### Which of the crystals that contain arsenic had the wanted Debye temperature

The goal was to find, among 8 crystals that contain arsenic, a crystal with a Debye temperature of 476 K, give or take 8 K. Candidates were calculated one by one with PET-OMat-S in UPET. Previous calculations supplied the starting point, namely the mean nearest-neighbour distance of each candidate, listed here.

\begin{tabular}{lr}
\hline
candidate & mean nearest-neighbour distance (Å) \\
\hline
Al8As5P3 (Pm) & 2.4248 \\
Ga5As4N (R3m) & 2.3317 \\
CdAs2O6 (P-31m) & 1.9207 \\
Zn3Al3As2PS3 (Cm) & 2.3643 \\
In2BSb2As (P3m1) & 2.4798 \\
Hf2Ni8AsP3 (Amm2) & 2.3126 \\
Ba3Cu2As4 (C2/m) & 2.7645 \\
Ti4MoAs4C (P3m1) & 2.4904 \\
\hline
\end{tabular}

Earlier results for crystals that contain arsenic showed that those with a larger mean nearest-neighbour distance mostly had a lower Debye temperature, and this guided the choice.

Ti4MoAs4C was calculated first. Its Debye temperature came to 408 K. Since the value was below the target, Ga5As4N was tried next, with a smaller mean nearest-neighbour distance of 2.3317 Å. The result was 296 K. Ga5As4N went against the rule of thumb and moved the result away from the target. Other factors besides the mean nearest-neighbour distance were at work, and the search continued. With the result too low, the next pick was CdAs2O6, whose mean nearest-neighbour distance was smaller at 1.9207 Å. It gave 473 K. This crystal met the target, and the search ended there.